A crystal with a minimum direct gap of 1.419 eV, to within 0.070 eV, is to be found among 8 crystals of space group C2/m. Each candidate is calculated in turn with rVV10 in Quantum ESPRESSO 7.5. All calculations were performed on structures previously relaxed with r2SCAN+D3(BJ).

Below, the mean atomic mass, already known for every candidate, is listed.

```
candidate   mean atomic mass (u)
YCl3                          49
MoSeS                         69
Zr2Sn3Se10                    89
InSe                          97
GaSe                          74
AlSe                          53
AlB3N4                        14
NbS2Cl2                       46
```

Among crystals of space group C2/m, a higher mean atomic mass has mostly been found together with a smaller minimum direct gap in earlier results, and the selection was guided accordingly.

For the first candidate, Zr2Sn3Se10, a value of 0.428 eV is found.

With the result too low, MoSeS is taken next, as its mean atomic mass of 69 u is lower. It gives 1.408 eV.

The target 1.419 eV is thereby met, so this crystal was taken as the one looked for.